### Selecting from films that contain bismuth by ionisation energy

Which of 14 films that contain bismuth reaches an ionisation energy of 7.13 eV, within 0.10 eV? To answer this, the ionisation energy is computed with PBE in VASP for one candidate at a time.

The following table gives the mean nearest-neighbour distance of the candidates, taken from calculations made earlier.

```
candidate            crystal structure                   film  mean nearest-neighbour distance (Å)
Li2NbBiO6(11-20)                   R-3                 10.5 Å                                1.958
Ga3BiAs2(100)                    I-4m2                  8.5 Å                                2.531
NbBiO4(010)                       P2/c                  5.7 Å                                1.959
NaBiF4(11-20)                     R-3m                  4.1 Å                                2.224
CsBiF6(11-20)                      R-3                  4.1 Å                                2.158
Al2Ga2BiSb2P(11-20)                  –  9 Å, P at the surface                                2.553
AgBiAsI(11-20)                    P3m1                  4.3 Å                                2.591
NaBiSe2(001)                     Fd-3m                  9.1 Å                                2.898
BiSb3Te4S2(010)                     Cm                  6.3 Å                                2.705
BaCd2BiSb(11-20)                  P3m1                  7.4 Å                                3.021
AlInBiSb(11-20)                    R3m                  9.2 Å                                2.757
Na2BiSbO4(100)                      C2                 11.8 Å                                2.124
InBBiAs(11-20)                     R3m                  4.1 Å                                2.251
Bi4AsTe4I(010)                    C2/m                  6.5 Å                                2.939
```

For films that contain bismuth, a larger mean nearest-neighbour distance has mostly been found together with a lower ionisation energy in earlier results. The search uses this to decide which candidate to calculate next.

1. The first candidate is Bi4AsTe4I(010), whose ionisation energy comes out as 4.85 eV.
2. The result falls short of the target, so the search moves to Ga3BiAs2(100), whose mean nearest-neighbour distance of 2.531 Å is smaller. It gives 4.28 eV.
3. For Ga3BiAs2(100) the value moved away from the target, which the rule of thumb did not predict. The mean nearest-neighbour distance therefore does not decide the outcome alone, and the search continues. With the last result too low, Li2NbBiO6(11-20) is chosen next for its smaller mean nearest-neighbour distance of 1.958 Å. Its calculation gives 7.12 eV.

The result matches the target of 7.13 eV within the tolerance, so the search stops with this crystal.